## Finding the biaxial strain in the (0001) plane that gives ZnSiN2 (P3m1) a wanted maximum zone-centre phonon frequency without LO shift

Calculations with PBEsol in VASP 6.6.1 are used to determine the biaxial strain in the (0001) plane at which the maximum zone-centre phonon frequency without LO shift of ZnSiN2 (P3m1) comes to 982.35 cm⁻¹, within a tolerance of 1.00 cm⁻¹. A run is possible at each of -0.75, 0, +0.75 and +1.5 %, and these are the only settings we can use.

At 0 %, the initial run gives a value of 999.59 cm⁻¹.

This is too high, and a single run does not tell us which way to move, so a second run is made at +0.75 %. It gives 990.87 cm⁻¹.

A straight line through the last two runs reaches the target at about +1.48 %. The nearest available setting is +1.5 %, and there the result is 982.48 cm⁻¹.

That is within the tolerance around the target of 982.35 cm⁻¹, which brings the search to an end.